Which of 10 films that contain aluminium has an ionisation energy of 5.65 eV, within 0.03 eV? Candidates are calculated one after another with PBEsol in VASP. Known values of the band gap from earlier calculations are collected for all candidates here.

```
candidate           crystal structure                     film  band gap (eV)
Al5GaN6(10-10)                   P31m                   14.1 Å          2.950
AlGa2InO6(100)                      –  12 Å, In at the surface          2.368
AlAs(001)                        Pa-3                    3.5 Å          1.824
Al2In3P5(100)                   I-4m2                    6.1 Å          0.328
Al4GaP5(11-20)                    R3m                    5.8 Å          0.367
GaAlSb2(11-20)                   P3m1                    4.3 Å          1.362
AlGaInSb3(010)                     Cm                   13.3 Å          0.597
Al3Ga2SbAs4(11-20)                R3m                    4.1 Å          1.598
Ga3AlN4(010)                       Cm                    7.9 Å          1.942
AlIn4As2P3(010)                    Cm                    8.3 Å          1.213
```

Within films that contain aluminium, earlier results link a larger band gap to a higher ionisation energy in most cases, which guides the choice of candidates.

Ga3AlN4(010) comes first. Its ionisation energy is 5.82 eV.

With the result too high, AlAs(001) is chosen for its smaller band gap of 1.824 eV. It returns 5.67 eV.

This crystal matches the target of 5.65 eV and is the one that was looked for. The search ends after two runs.